Finding the biaxial strain in the plane normal to [111] that gives InP (zinc blende) a chosen pressure

Using the unnamed code with r2SCAN, we search for the biaxial strain in the plane normal to [111] giving InP (zinc blende) a pressure of 2.5 GPa, within 0.1 GPa. Runs can only be done at -2.5, -1.67, -1.25 and -0.83 %.

The first run, at -1.25 %, gives 1.3 GPa.
So far the result is too low. Given that stretching a crystal lowers the pressure in it, -1.67 % is the natural next step, and it gives 1.7 GPa.
From a straight line through the two latest results, the target should lie near -2.51 %. The closest setting, -2.5 %, gives 2.6 GPa.
This lies within the tolerance of the target, so the search ends after three runs.

For reference, all runs appear in the following table in order of execution.

| strain (%) | pressure (GPa) |
|---|---|
| -1.25 | 1.3 |
| -1.67 | 1.7 |
| -2.5 | 2.6 |